**Matching a set maximum zone-centre phonon frequency without LO shift among crystals of four elements**

Using PBE in CP2K, candidates from 14 crystals of four elements are calculated in turn to find a maximum zone-centre phonon frequency without LO shift of 1333 cm⁻¹, within 50 cm⁻¹.

Known mean atomic mass of each candidate:

```
candidate   structure  mean atomic mass (u)
SrZrTeO2       P4/mmm                 67.69
LiCSN          P6_3mc                 16.25
TiPbTeO2       P4/mmm                 82.93
TaMnAlRh        F-43m                 91.44
KLaTeS            R3m                 84.42
Ni3PtSiGe3         Pm                 77.14
La2AlPtGe2       Imm2                107.52
AlIn5P2N4          Cm                 59.92
VGaSb4Se10         Cm                 87.34
ScGaIn2O6       P-6m2                 44.03
CsPbI2Cl         Pmmm                125.87
Sr2SiCO6          R32                 31.13
CaZnAsI           R3m                 76.82
CdHgTeS          Pmm2                118.16
```

Earlier results for crystals of four elements show that those with a higher mean atomic mass mostly have a lower maximum zone-centre phonon frequency without LO shift. This guides the choice.

A first calculation for VGaSb4Se10 gives 348 cm⁻¹. Since the value is too low, Sr2SiCO6 is tried next for its lower mean atomic mass of 31.13 u. It gives 1347 cm⁻¹. The search ends here, with this crystal as the answer.